### Tuning the lattice parameter a of GeP (single layer) by share of Ge replaced by Si

Using VASP with PBE, we search for the share of Ge replaced by Si giving GeP (single layer) a lattice parameter a of 3.65 Å, within 0.01 Å. Any run has to use one of 0, 16.7, 66.7, 83.3 and 100 %.

The first run, at 100 %, gives 3.53 Å. Since the opening run used a limiting setting and its value was too low, only one side is left to try. Running 83.3 % next gives 3.55 Å.

The step went the right way but not far enough, so we go on to 66.7 %. It gives 3.57 Å. Next, a linear estimate: about 0 %. The nearest available setting is 0 %, and it gives 3.65 Å. Since this falls within the tolerance, no further run is needed.

Each of the runs just described is listed below, in the order in which it was made.

| share replaced (%) | a (Å) |
|---|---|
| 100 | 3.53 |
| 83.3 | 3.55 |
| 66.7 | 3.57 |
| 0 | 3.65 |